Adjusting the biaxial strain in the (001) plane to set the in-plane stress of Ti2NbVSi4 (Pmmm)

To determine at which biaxial strain in the (001) plane the in-plane stress of Ti2NbVSi4 (Pmmm) comes to 2.8 GPa (within 0.5 GPa), we performed a series of PBEsol calculations with VASP 6.6.1. Runs can be carried out only at -3, -1.5, +1.5 and +3 %, with no intermediate settings.

The search starts at −1.5 % with a result of −2.1 GPa. It is known that more stretching needs more tensile stress. As the value reached so far is too low, the search moves to the side this points to, where +1.5 % gives 2.6 GPa. This agrees with the target of 2.8 GPa within the tolerance, and the search therefore ends here.